At which biaxial strain in the (110) plane does the strain normal to the plane of KNaNiF4 (I4mm) reach -1.6 %, within 0.2 %? We answer this with r2SCAN calculations in VASP. The calculations can be run at -2, -1, +1 and +2 % and at no other settings.

The first run, at -1 %, gives 0.9 %.

The current result is too high, and a crystal that is stretched in a plane usually gets thinner across it. The search therefore moves to +2 % and obtains -1.6 %. The search ends at +2 % with -1.6 %, matching -1.6 %, after two runs.